### Choosing among crystals that contain sulfur by their transverse speeds of sound

Among 11 crystals that contain sulfur, we look for one with a transverse speed of sound within 0.050 km/s of 6.569 km/s. Calculations with HSE06 in VASP are run for one candidate at a time.

We begin from earlier calculations, which give the following volume per atom for the candidates.

| candidate | volume per atom (Å³) |
|---|---|
| Mg4TeS3 (Cm) | 25.1 |
| CdS (wurtzite) | 25.6 |
| ScCdPS (R3m) | 25.7 |
| Be4SO3 (P-43m) | 8.5 |
| ScInS2 (R-3m) | 22.8 |
| Al2GaAg3S6 (P31m) | 18.5 |
| MgCdS2 (P-4m2) | 24.0 |
| MgS (wurtzite) | 22.6 |
| InCdPS (R3m) | 25.6 |
| AlGa2Ag3S6 (P31m) | 18.7 |
| AlCdPS (R3m) | 22.5 |

Earlier results for crystals that contain sulfur show that those with a larger volume per atom mostly have a lower transverse speed of sound. This guides the choice.

The search starts with ScCdPS, which gives 2.042 km/s.

Since the value is too low, we choose Be4SO3, whose volume per atom is smaller, at 8.5 Å³. Its result is 6.572 km/s.

This crystal meets the target of 6.569 km/s within the tolerance, so it is the one we wanted.